Searching among crystals of space group I4mm for a given elastic constant C13

The task is to find, among 9 crystals of space group I4mm, a crystal whose elastic constant C13 is 39.9 GPa, with a tolerance of 4.0 GPa. Each candidate is calculated in turn using PBE in VASP. Earlier calculations give the volume per atom for every candidate, as set out in the following table.

| candidate | volume per atom (Å³) |
|---|---|
| NaYZnN2 | 15.5 |
| SrZnSi3 | 19.6 |
| AlCoCu | 12.0 |
| YSc2In2N5 | 12.9 |
| Ca4BiSbO | 26.6 |
| MnFeNi | 11.1 |
| FeCoNi | 11.2 |
| HfTaNbC3 | 11.6 |
| SrTi2PbO6 | 12.9 |

The choice is guided by earlier results for crystals of space group I4mm, in which those with a larger volume per atom mostly have a lower elastic constant C13.

Starting with MnFeNi, we obtain an elastic constant C13 of 138.7 GPa. The result is above the target. We therefore move to a larger volume per atom and take SrZnSi3 (19.6 Å³), which gives 39.2 GPa. This is the crystal that was sought, so the search stops after two runs.